**A screen of crystals of four elements for a chosen band gap**

Which of 11 crystals of four elements has a band gap of 1.65 eV, within 0.10 eV? We calculate the band gap with r2SCAN in GPAW, one candidate at a time. The atomic positions and cells were first relaxed with PBE. For every candidate, we already know the mean atomic mass:

```
candidate	mean atomic mass (u)
LiCuPt2O6 (R32)	55.66
CdPbSeS (Pmm2)	107.66
Cu2PbPN (P4/mmm)	75.85
ZnAlInO4 (R3m)	38.74
HfNb2GeO8 (Cm)	47.08
Li4ZrS3O (Cmc2_1)	25.68
Al2GaBN4 (Aem2)	23.82
KLaTi2O6 (Amm2)	36.97
CaTi2PbO6 (Pmm2)	43.90
LiMoP2O8 (P2_1/c)	24.40
LaCeTa2Te2 (P4mm)	149.35
```

We use a trend from earlier results. In crystals of four elements, the band gap is mostly smaller when the mean atomic mass is higher.

For ZnAlInO4, the first candidate, the band gap is 2.25 eV.

Since the result is too high, we choose a crystal with a higher mean atomic mass. This is HfNb2GeO8, at 47.08 u. Its result is 1.68 eV.

This is the crystal we wanted. It took two runs.